We want to find the pressure at which CaSnB2O6 (R-3) has a lattice parameter a of 4.858 Å, to within 0.003 Å. The calculations use PBEsol in VASP. In this set of calculations, runs are possible at 0, 3, 6 and 12 GPa and nowhere in between.

At 12 GPa, the first result is 4.809 Å.
The current value is too low. From physics, pressure usually shortens the lattice parameters, so the search moves on to 6 GPa. The result is 4.838 Å.
The last two runs, joined by a straight line, point to roughly 1.9 GPa. We take 3 GPa, the nearest option, which gives 4.856 Å.
That meets the target, so we stop after three runs.

Putting it all together, the runs appear below in the sequence they were carried out.

<table>
<tr><th>pressure (GPa)</th><th>a (Å)</th></tr>
<tr><td>12</td><td>4.809</td></tr>
<tr><td>6</td><td>4.838</td></tr>
<tr><td>3</td><td>4.856</td></tr>
</table>